Screening crystals that contain antimony by longitudinal speed of sound

Using PBE in the unnamed code, I calculated the longitudinal speed of sound for one candidate at a time, to find which of 16 crystals that contain antimony reaches 4.6 km/s within 0.1 km/s.

The known values of mean atomic mass for the candidates are these:

| candidate | mean atomic mass (u) |
|---|---|
| Ga7Sb3P4 (R3) | 69.80 |
| Ga6SbAs2P3 (C2) | 65.24 |
| Al2Ga2SbAs3 (Pm) | 67.49 |
| Ga6Sb2AsP3 (C2) | 69.14 |
| GaAlSb2 (C2/m) | 85.06 |
| AlGa2SbAs2 (Pm) | 73.01 |
| Ga4Bi3Sb (I4mm) | 128.45 |
| Al6Sb3AsP2 (Cm) | 55.34 |
| YPtSb (half-Heusler) | 135.25 |
| TaRuSb (half-Heusler) | 134.59 |
| Al3InSb2P2 (Cm) | 62.65 |
| AlGaSbAs (Pm) | 73.35 |
| InBSb2 (P-4m2) | 92.29 |
| Al6SbAs3P2 (Cm) | 47.53 |
| BaNbSbO6 (P312) | 49.78 |
| Ga4SbAsP2 (Amm2) | 67.19 |

Among crystals that contain antimony, a higher mean atomic mass has mostly gone together with a lower longitudinal speed of sound in earlier results, and this guided the search. For BaNbSbO6, the first candidate, the result was 5.0 km/s. Since this exceeds the target, I turned to a crystal with a higher mean atomic mass, namely Ga6SbAs2P3 (65.24 u), and obtained 5.1 km/s. With Ga6SbAs2P3 the result moved the wrong way, contrary to expectation from the mean atomic mass. Other factors evidently play a part, and I carried on with the search. As the value was too high, I moved to InBSb2, whose mean atomic mass of 92.29 u is higher. It gave 3.9 km/s. A linear estimate from the last two results gives a mean atomic mass of about 76.51 u. The closest remaining candidate is AlGaSbAs, with 73.35 u, which gave 4.6 km/s. This is the crystal sought. The search took four runs in total.